### NiPt2IrSi4 (Pm): tuning the volume per atom through the pressure

For NiPt2IrSi4 (Pm), the volume per atom depends on the pressure. The aim is a volume per atom of 14.077 Å³, within 0.050 Å³. We calculate it with MACE-MPA-0 in MACE. Only the settings 0, 4, 8 and 16 GPa can be computed. Values between them are not available.

A first calculation at 0 GPa yields 14.347 Å³. The current value is too high. We recall that pressure lowers the volume per atom. This points to 8 GPa as the next setting, and the calculation gives 13.803 Å³.

A straight line through the last two runs reaches the target at about 4.0 GPa. The nearest available setting is 4 GPa. It gives 14.055 Å³. That value falls within the tolerance, and the search stops here.